For a set of 10 crystals with the zinc-blende structure, the task is to find one with a band gap of 1.21 eV, within 0.08 eV. Candidates are calculated one by one with vdW-DF3-opt2 in Quantum ESPRESSO 7.5.

The following table gives the known mean atomic mass of each candidate.

```
candidate  mean atomic mass (u)
ZnTe                      96.49
GaN                       41.87
HgSe                     139.78
CdSe                      95.69
BAs                       42.87
ZnS                       48.72
ZnSe                      72.18
BN                        12.41
HgTe                     164.09
BP                        20.89
```

For crystals with the zinc-blende structure, earlier results show that a higher mean atomic mass mostly goes with a smaller band gap, and the choice of candidates followed this trend. ZnSe is calculated first, with a result of 1.08 eV. This is too low, so a crystal with a lower mean atomic mass is next: BAs, whose mean atomic mass is 42.87 u. It gives 1.19 eV. This crystal meets the target within the tolerance, which ended the search after two runs.